A target volume per atom among crystals that contain germanium

Among 12 crystals that contain germanium, we look for one with a volume per atom of 16.83 Å³ ± 0.40 Å³. Candidates are calculated one by one with PET-OMAD-S+D3(BJ) in UPET.

Already known for every candidate is its mean atomic mass:

```
candidate	mean atomic mass (u)
Si2GeO6 (C222)	24.98
Si5GeC6 (Cm)	23.76
SiGe2 (Pmn2_1)	57.78
ZnGeN2 (P2_1/c)	41.51
Si3GeO8 (R-3)	23.74
TiPtGe (half-Heusler)	105.19
Si4GeC5 (R3m)	24.50
GeSn5C6 (P31m)	61.52
Ge2SiN4 (I-42d)	32.77
GeSn2N4 (P2_1/m)	52.30
Si2GeS6 (C2)	35.68
Ca2GeO4 (I4/mmm)	30.97
```

Since earlier results for crystals that contain germanium mostly pair a higher mean atomic mass with a larger volume per atom, the search is guided by the mean atomic mass.

Starting with Si2GeO6, the calculation gives 14.52 Å³. The value falls short of the target, so the choice moves to a higher mean atomic mass. ZnGeN2 (41.51 u) gives 11.70 Å³. ZnGeN2 moved the result away from the target, against the rule of thumb. So mean atomic mass is not all that counts. The search continues. Since the value is too low, the next candidate has a higher mean atomic mass: GeSn5C6, with 61.52 u. Result: 14.90 Å³. To raise the result, the next crystal has a higher mean atomic mass: TiPtGe, 105.19 u, giving 16.74 Å³. That is the crystal we were looking for, found after four runs.